Searching crystals of space group Fm-3m for a given Debye temperature

Which of 10 crystals of space group Fm-3m has a Debye temperature of 295 K, within 8 K? The Debye temperature is calculated for one candidate at a time, with r2SCAN in the unnamed code.

The candidates and their known values of the mean atomic mass are given below.

```
candidate  mean atomic mass (u)
K2TaBiO6                     56
MnFePt6                     160
Ca6SiGeN2                    37
Ba2AlOsO6                    59
K2TaSbO6                     48
Sr2FeBiO6                    54
Ba2ZrTaO6                    64
Ca2AlRuO6                    30
MnFeNi6                      58
Ba2AlRuO6                    50
```

Among crystals of space group Fm-3m, a higher mean atomic mass mostly goes with a lower Debye temperature, according to earlier results. The search uses this to choose the next candidate. Calculating K2TaSbO6 first gives a Debye temperature of 648 K. Too high. A higher mean atomic mass should help, so MnFePt6 (160 u) comes next and yields 300 K. This crystal is the one that was looked for, and the search ends here.